## Tuning the longitudinal speed of sound of TaC (rock salt) through the share of Ta replaced by Nb

Calculations with PET-OMAD-S in UPET are used to find the share of Ta replaced by Nb at which TaC (rock salt) has a longitudinal speed of sound of 7.5 km/s, to within 0.1 km/s. The choice is limited to 0, 25, 50, 75 and 100 %, because runs were possible only at these settings.

The first run, at 0 %, gives 5.9 km/s.
With the first run at the limit of the range and its value too low, only the settings on the far side were left to try. 25 % came next and gave 6.2 km/s.
The last step went the right way but not far enough, so the next run is at 50 %, further on. It gives 6.5 km/s.
This moved toward the target without reaching it, so we go further to 75 %, which gives 6.9 km/s.
The value approached the target but did not reach it, so 100 % is tried next and gives 7.5 km/s.
This meets the target within the tolerance, which ended the search.